### Locating a target work function among films with (010) faces that contain platinum

The aim was to find which of 12 films with (010) faces that contain platinum has a work function of 4.4 eV to within 0.1 eV. Candidates were calculated one after another with GPAW 26.7.0 at the PBEsol level.

Earlier calculations provide the mean nearest-neighbour distance for every candidate. These values are given below.

```
candidate	crystal structure	film	mean nearest-neighbour distance (Å)
PtSi(010)	Pnma	7.2 Å	2.38
ZnAl2Ga2Pt(010)	R3m	4.2 Å	2.51
Al2CoPt(010)	Pmc2_1	10.3 Å	2.42
Pt3Ge(010)	C2/m	7.8 Å	2.46
TaAl2Pt(010)	Pmc2_1	17.0 Å	2.67
Cu3AgPt2(010)	Amm2	3.7 Å	2.52
CoPtSiGe(010)	Pmc2_1	12.1 Å	2.31
Pt3Se4S2(010)	C2/m	22.2 Å	2.42
PtGe2(010)	Pnnm	6.2 Å	2.47
TiPtSi(010)	Pnma	7.6 Å	2.45
Pt2Se3S(010)	Cm	7.4 Å	2.38
TiPtGe2(010)	Pmc2_1	6.4 Å	2.50
```

Candidates were selected with the help of earlier results for films with (010) faces that contain platinum, which show that a larger mean nearest-neighbour distance mostly coincides with a smaller work function. The calculation for Al2CoPt(010), chosen as the first candidate, yielded 4.9 eV. The value being above the target, the next candidate was ZnAl2Ga2Pt(010), which has a larger mean nearest-neighbour distance (2.51 Å). It gave 4.4 eV. Agreement within the tolerance was thereby obtained, and the search among the crystals was ended after two runs.